The aim of this part is to find the share of O replaced by N at which the lattice parameter a of Al2O3 (C2/m) reaches 11.952 Å, to within 0.010 Å, using PET-OMat-S calculations in UPET. Only the settings 0, 5.56, 8.33 and 16.67 % were available for the runs.

I started with a run at 5.56 %, which gives 12.030 Å. As the value so far is too high and one run gives no direction, a second calculation at 8.33 % was carried out, with the result 12.072 Å.

Drawing a straight line through the last two results, the target would be reached at about 0.4 %. The closest setting available is 0 %, and it gives 11.947 Å. This is close enough to the target of 11.952 Å, so the search ended after three runs.